We are looking among 12 crystals that contain platinum for one with a Fermi velocity of 6.199 ×10⁵ m/s, give or take 0.200 ×10⁵ m/s. Each candidate is calculated separately with LDA (VWN) in FLEUR MaX-R8.1. The atoms sit where a prior r2SCAN relaxation put them.

This table gives the known mean atomic mass for every candidate.

| candidate | structure | mean atomic mass (u) |
|---|---|---|
| NiPt | P4/mmm | 126.89 |
| AlNiAgPt | Pmmm | 97.16 |
| Al2Pt | antifluorite | 83.01 |
| Pt3Ru | Cu3Au type | 171.58 |
| AlCuPt2 | P4/mmm | 120.17 |
| PtRu | WC type | 148.07 |
| PtIrWMo | Pmm2 | 166.77 |
| PtRu | R-3m | 148.07 |
| TaPt3 | Cu3Au type | 191.55 |
| AlCuAgPt | Pmmm | 98.37 |
| PtRu | P4/mmm | 148.07 |
| InCuPt2 | P4/mmm | 142.13 |

The choice follows a trend seen for crystals that contain platinum. Earlier results show that a higher mean atomic mass mostly comes with a lower Fermi velocity. The first calculation, for PtRu (R-3m), gives a Fermi velocity of 4.338 ×10⁵ m/s. That is too low, so the next pick has a lower mean atomic mass: AlCuPt2, at 120.17 u. It gives 6.254 ×10⁵ m/s. This is the crystal we were after, found after two runs.